Our question is simple to state: what pressure brings the lattice parameter b of NiSi (Pnma) to 3.288 Å, to within 0.001 Å? Calculations with PET-MAD-S 1.6 in UPET will tell us. Runs are available at 0, 2.5, 5 and 10 GPa and at no other settings.

Our starting point is 5 GPa, which gives 3.282 Å. A value that is too low can be corrected with some basic physics: pressure usually shortens the lattice parameters. So we move to 0 GPa. This gives 3.298 Å. A linear estimate from the last two runs points to about 3.1 GPa. The nearest setting available is 2.5 GPa, and there the result is 3.288 Å. That result is close enough to 3.288 Å, and we can stop.